We have 8 crystals of space group R-3m that contain bismuth and want one with a Fermi velocity of 4.9 ×10⁵ m/s, give or take 0.1 ×10⁵ m/s. The Fermi velocity is calculated with LDA, using FLEUR, for one crystal at a time. The structures used here had already been relaxed with another method, PBEsol. We do know one thing in advance: the mean atomic mass of each candidate, listed below.

| candidate | mean atomic mass (u) |
|---|---|
| MgZrBi2 | 133.37 |
| TiCdBi2 | 144.56 |
| HfCdBi2 | 177.22 |
| Lu2BiSb | 170.17 |
| VCdBi2 | 145.33 |
| ZrCdBi2 | 155.40 |
| Lu2BiP | 147.47 |
| Lu2BiAs | 158.46 |

Among crystals of space group R-3m that contain bismuth, a higher mean atomic mass has mostly gone with a higher Fermi velocity in earlier results. This tells us where to look first.

We begin with Lu2BiAs, which gives 7.0 ×10⁵ m/s. Since we are above the target, we move to a lower mean atomic mass. The candidate is MgZrBi2 (133.37 u), and it gives 4.8 ×10⁵ m/s. This result agrees with 4.9 ×10⁵ m/s within the tolerance, and the search ends with this crystal after two runs.